Selecting by substitution energy among cadmium-doped crystals

My question here is which of 11 cadmium-doped crystals reaches a substitution energy of 1.21 eV, with a tolerance of 0.30 eV. I answered it by calculating candidates one after another with SevenNet-0 in SevenNet 0.13.0.

For each candidate I already have the distance to the site's neighbours from previous calculations, which the following table lists.

```
candidate   crystal structure                      defect  mean distance to neighbours (Å)
ZnS                       R3m  Cd-doped, cell of 30 atoms                             2.53
FeBi2                  I4/mcm  Cd-doped, cell of 24 atoms                             3.33
Si3N4                    P31c  Cd-doped, cell of 28 atoms                             2.13
AlGaInN3                 P3m1  Cd-doped, cell of 36 atoms                             2.19
AlGa2InO6                  R3  Cd-doped, cell of 40 atoms                             2.26
Al3Pt2                  P-3m1  Cd-doped, cell of 30 atoms                             2.77
YGaO3                    Pnma  Cd-doped, cell of 40 atoms                             2.24
AlGaIn2As4                R3m  Cd-doped, cell of 32 atoms                             2.65
AlIn2Sb2As               P3m1  Cd-doped, cell of 24 atoms                             2.78
Sc2GaInN4              I4/mmm  Cd-doped, cell of 32 atoms                             2.38
GaInSb2                 P-4m2  Cd-doped, cell of 32 atoms                             2.84
```

Earlier results for cadmium-doped crystals show that those with a larger distance to the site's neighbours mostly have a lower substitution energy. I use this to guide the choice of the next candidate.

1. The search starts with Cd-doped AlGaInN3. Its substitution energy is 1.61 eV.
2. As the value is too high, I went on to Cd-doped YGaO3, whose distance to the site's neighbours of 2.24 Å is larger. The calculation gives 3.56 eV.
3. The result for Cd-doped YGaO3 moved away from the target, contrary to the rule of thumb, so the distance to the site's neighbours is evidently not all that matters. I continue the search nonetheless. Since the value exceeds the target, the next candidate should have a larger distance to the site's neighbours. I chose Cd-doped AlGaIn2As4 (2.65 Å) and obtained 0.37 eV.
4. From the last two results, a linear estimate gives a distance to the site's neighbours of about 2.54 Å for the target. The candidate left with the closest distance to the site's neighbours is Cd-doped ZnS (2.53 Å), and it gives 0.48 eV.
5. This is too low, so I turned to a crystal with a smaller distance to the site's neighbours: Cd-doped Sc2GaInN4, whose distance to the site's neighbours is 2.38 Å. It gives 1.36 eV.

This crystal is the one sought, and five runs were enough to find it.